Calculations with r2SCAN in the unnamed code were made one candidate at a time to find which of 11 crystals of space group Im-3m had a formation energy of -3.611 eV/atom, with a tolerance of 0.100 eV/atom.

The table below lists the mean atomic mass of the candidates, which was known before the search began.

| candidate | mean atomic mass (u) |
|---|---|
| Nb3W5 | 150 |
| V7Pt | 69 |
| MnNi4Ge3 | 63 |
| Ta3W5 | 183 |
| La3YAl4O12 | 40 |
| V3W5 | 134 |
| Al4RhRu3 | 64 |
| Ta3Mo5 | 128 |
| K3W4O12 | 55 |
| Au5W3 | 192 |
| LaY3Al4O12 | 35 |

The selection was guided by earlier results for crystals of space group Im-3m, in which the formation energy was mostly higher where the mean atomic mass was higher.

The search began with MnNi4Ge3, which gave -0.131 eV/atom. This was too high, so a crystal with a lower mean atomic mass was taken next: LaY3Al4O12, whose mean atomic mass was 35 u. It gave -3.544 eV/atom. This crystal matched the target, and the search was complete after two runs.